At which biaxial strain in the (001) plane does the mean nearest-neighbour distance of ZnNi (P4/mmm) come to 2.483 Å, within 0.001 Å? The question was answered with PET-MAD-S 1.6 calculations carried out in UPET. Runs are available at 0, +1, +2 and +3 % and at no other settings, which means the setting in question can only be one of these.

A first calculation at +2 % yields 2.478 Å. Being too low, this value calls for a second run to settle the direction, made at +1 % and giving 2.481 Å. A linear estimate from the last two results places the target near +0.3 %. The closest setting available is 0 %, where the value is 2.483 Å. Since the value is within the tolerance, the search ends at this run, having used three runs in total.